## Selection from crystals of four elements by effective electron mass

Among 11 crystals of four elements, a crystal with an effective electron mass of 0.469 mₑ within 0.020 mₑ is sought. The candidates are calculated one after another with PBE+D3 in CP2K. The calculations were carried out on structures that had already been relaxed with PBE+D3(BJ). The minimum direct gap of each candidate, known from earlier calculations, is listed in the following table.

```
candidate    structure  minimum direct gap (eV)
GaB5P2N4            Cm                      1.5
LiInNF             R3m                      0.9
ZnHgH3F           Amm2                      1.9
Sb4S4I3Br           Pm                      1.5
CdHgH3F           Amm2                      2.1
Al2AsNO8          P222                      2.8
Ca3Ga2Cl2O5     I4/mmm                      3.3
GaInSeS            R3m                      0.8
AlB5PN5           Amm2                      1.3
Al2SbAsO8         P222                      2.6
Ga8Te3Se3S2         Cm                      0.6
```

Among crystals of four elements, a larger minimum direct gap has been found in earlier results to go mostly with a larger effective electron mass, and the selection was guided accordingly. The first candidate is GaB5P2N4, for which an effective electron mass of 0.844 mₑ is obtained. The value is too high, and GaInSeS, having a smaller minimum direct gap of 0.8 eV, is therefore examined. It gives 0.120 mₑ. Linear estimation based on the previous two results points to a minimum direct gap of about 1.1 eV. Accordingly, AlB5PN5, with 1.3 eV, is calculated next, giving 0.470 mₑ. This crystal is therefore the one that was sought, and the search was concluded after three runs.